# Finding the strain along a shortest lattice vector under uniaxial stress that gives BiSbTeSe2 (single layer) a desired band gap

We want to find the strain along a shortest lattice vector under uniaxial stress at which BiSbTeSe2 (single layer) has a band gap of 0.86 eV, to within 0.01 eV, using PBE+D3(BJ) calculations in GPAW 26.7.0. Calculations are available only at the following settings: 0, +1, +2 and +4 %.

We begin at 0 % and obtain 0.91 eV. Starting at the limit of the range, the first run gave too high a value. The remaining settings all lie on one side of it. Of these, +1 % comes next. Its run gives 0.86 eV. This is within the tolerance, so the search ends here after two runs.